To find which of 12 crystals that contain manganese reaches a mean nearest-neighbour distance of 1.9169 Å within 0.0400 Å, the candidates are calculated one after another with VASP 6.6.1 at the PBEsol+U level. For all candidates the mean atomic mass is available in advance, as the following table shows.

\begin{tabular}{lrr}
\hline
candidate & structure & mean atomic mass (u) \\
\hline
SrMnO3 & P6\_3/mmc & 38.11 \\
MnPbO3 & P6\_3/mmc & 62.03 \\
BaMnO3 & P6\_3/mmc & 48.05 \\
MnO2 & P4\_2nm & 28.98 \\
MnSe & rock salt & 66.95 \\
MnO & R-3m & 35.47 \\
MnCO3 & R-3c & 22.99 \\
MnGeO3 & R3c & 35.11 \\
MnCdTe2 & P-4m2 & 105.64 \\
MnS & R-3m & 43.50 \\
MnAl & CsCl type & 40.96 \\
MnTe & R-3m & 91.27 \\
\hline
\end{tabular}

The choice of candidates was guided by earlier results for crystals that contain manganese, in which a higher mean atomic mass is mostly accompanied by a larger mean nearest-neighbour distance. The search starts with BaMnO3, for which the calculation gives 2.0966 Å. Too high a result leads next to MnO, whose mean atomic mass of 35.47 u is lower, and the calculation gives 2.2159 Å. The value for MnO departs from the target rather than approaching it, a reminder that the mean atomic mass is not the only factor involved. As the result exceeds the target, the search turns to a crystal with a lower mean atomic mass, namely MnCO3 (22.99 u), and obtains 1.4729 Å. Joining the last two results by a straight line suggests a mean atomic mass near 30.45 u. The nearest remaining candidate is MnO2, with 28.98 u, for which the result is 1.8834 Å. At 1.8834 Å, MnO2 meets the target, completing the search in four runs.